A crystal of the required Young's modulus among crystals that contain copper

Out of 8 crystals that contain copper, the aim was to find one with a Young's modulus of 135.52 GPa, allowing 4.00 GPa. Candidates were calculated one after another with EAM in LAMMPS 22 Jul 2025. The volume per atom of each candidate was already known from earlier calculations and is listed below.

| candidate | volume per atom (Å³) |
|---|---|
| Co6Ni5Cu (P3m1) | 11.1 |
| AlFeCu3Pd3 (P-4m2) | 13.7 |
| CoNi2Cu (Cmmm) | 11.2 |
| AlCu7Ag8 (P3m1) | 15.1 |
| CoCu2Pt2 (R3m) | 12.6 |
| Cu5Ag (P4/mmm) | 13.0 |
| Ti3Cu4W (I4mm) | 14.7 |
| CoCu2 (I4/mmm) | 11.6 |

Earlier data on crystals that contain copper showed a larger volume per atom mostly paired with a lower Young's modulus. The next candidate was chosen with this in mind.

The search started with AlCu7Ag8. Its Young's modulus was 87.93 GPa.

The last value fell short of the target, so AlFeCu3Pd3, with its smaller volume per atom of 13.7 Å³, was calculated next, giving 102.02 GPa.

Since the value was below the target, the search moved to a smaller volume per atom with CoCu2Pt2, at 12.6 Å³, which gave 136.52 GPa.

With the value inside the tolerance around the target of 135.52 GPa, this crystal was the answer, found after three runs.